The question here is what biaxial strain in the (100) plane brings the band gap of Mg3CdF8 (Cmmm) to 4.837 eV, within 0.008 eV. Runs with PBEsol+D3(BJ) in Quantum ESPRESSO are used to find it. Before these calculations, all structures were relaxed with a different method, PBEsol. The data set contains runs for -1.5, 0, +1.5 and +3 %, and for no other settings.

At 0 %, the first calculation gives 4.800 eV. Too low so far. A second point is needed to find the direction, and the run at +1.5 % gives 4.746 eV. A linear estimate from the last two runs gives about -1.0 %. The next run is therefore at -1.5 %, the nearest available setting, and the result is 4.841 eV. Since this falls within the tolerance, the search is complete.

Below, the runs described in this section are gathered in one table, kept in the order in which they were made.

<table>
<tr><th>strain (%)</th><th>band gap (eV)</th></tr>
<tr><td>0</td><td>4.800</td></tr>
<tr><td>1.5</td><td>4.746</td></tr>
<tr><td>-1.5</td><td>4.841</td></tr>
</table>